# Searching crystals of space group R3m for a given volume per atom

Calculations with PET-OMat-S in UPET, done one candidate at a time, were used to find which of 11 crystals of space group R3m has a volume per atom of 16.849 Å³, within 1.000 Å³. The table lists the candidates and their mean atomic mass, which is known in advance.

```
candidate,mean atomic mass (u)
LaH3C3O6,21
Si3Ge7,59
AlFe4Pd2Bi,84
AlGa6Sb4As3,83
Rb4MoSe3S,79
In4SbP2N,82
Si4GeSn3C8,40
Al2B3N5,16
Zr2Hf3CN4,79
Cd4Te3Se,114
AlGa2BN4,29
```

The choice is guided by earlier results for crystals of space group R3m, where a higher mean atomic mass mostly came with a larger volume per atom. The first run, for AlGa6Sb4As3, gives 27.393 Å³. That is above target. Next is Si3Ge7, with a lower mean atomic mass of 59 u. Result: 22.711 Å³. From a straight-line estimate the target should lie at a mean atomic mass of about 29 u. Next is AlGa2BN4 (29 u), giving 10.021 Å³. Linear estimate from the last two points: mean atomic mass about 45 u. Nearest candidate left: Si4GeSn3C8 at 40 u. Result: 12.855 Å³. Nothing found. Going by the data collected and the rule the search follows, the window for mean atomic mass is 40 u to 59 u, and no remaining candidate sits inside it. The nearest value came from Si4GeSn3C8: 12.855 Å³.